For Ge4TeSe2S (Pm), we look for the biaxial strain in the (001) plane giving a band gap of 0.231 eV, accepting results within 0.040 eV. The calculations use LDA+SOC in GPAW 26.7.0. All structures were first relaxed with rev-vdW-DF2 and then used unchanged in the calculations. The workflow supports runs at the following settings only: -2, -1, 0, +1 and +2 %.

We start at 0 %, which gives 0.529 eV. The value is above the target. With only one point, the direction is not yet known, so the next run is at +1 %, giving 0.557 eV.

This moved away from the target. Going in the opposite direction, -1 % gives 0.337 eV. A straight line through the last two runs reaches the target at about -2.0 %. The nearest available setting is -2 %, which gives 0.149 eV. The workflow reports no suitable setting. The target, 0.231 eV, falls between the results of the adjacent settings -2 % and -1 %, and neither is within the tolerance. -2 % is the closer, giving 0.149 eV. A linear estimate puts the crossing at about -1.6 %.